### Which of the films with (11-20) faces has the wanted electron affinity

The target is an electron affinity of 4.521 eV, within 0.100 eV. The candidates are 16 films with (11-20) faces. They are calculated one after the other with HSEsol in VASP 6.6.1. Before these calculations, the structures had been relaxed with PBEsol. The table lists the band gap of each candidate from earlier calculations.

| candidate | crystal structure | film | band gap (eV) |
|---|---|---|---|
| Zn2Hg2TeS3(11-20) | – | 8 Å, Te at the surface | 2.31 |
| Ga3SbAsP(11-20) | P3m1 | 6.1 Å | 0.73 |
| Al2CS(11-20) | R3m | 6.9 Å | 1.88 |
| Mg3P2(11-20) | P-3m1 | 12.4 Å | 1.59 |
| Si3Sn(11-20) | R3m | 6.1 Å, H-capped | 2.04 |
| GaIn2As3(11-20) | P3m1 | 6.3 Å | 0.87 |
| Ge(11-20) | P6_3/mmc | 8.0 Å, H-capped | 2.04 |
| In3As2P(11-20) | P3m1 | 4.3 Å | 2.21 |
| AlGaPN(11-20) | P3m1 | 5.2 Å | 2.03 |
| Zn2SeS(11-20) | R3m | 3.9 Å | 3.69 |
| VInC2(11-20) | R3m | 8.5 Å | 0.83 |
| ScCuS2(11-20) | P3m1 | 3.7 Å | 2.75 |
| ZnCdHgTe3(11-20) | P3m1 | 4.5 Å | 2.54 |
| YCuSO(11-20) | R3m | 11.4 Å | 2.59 |
| Ga3SbAs2(11-20) | P3m1 | 4.1 Å | 1.94 |
| CuScO2(11-20) | – | 10 Å, Sc at the surface | 3.57 |

Among films with (11-20) faces, those with a larger band gap mostly have a smaller electron affinity. We use this trend to choose the next candidate. Ga3SbAsP(11-20) is calculated first and gives 4.711 eV. Too high. Next comes GaIn2As3(11-20), whose band gap is larger at 0.87 eV. Its result is 4.528 eV. This crystal meets the target. No further candidates are needed.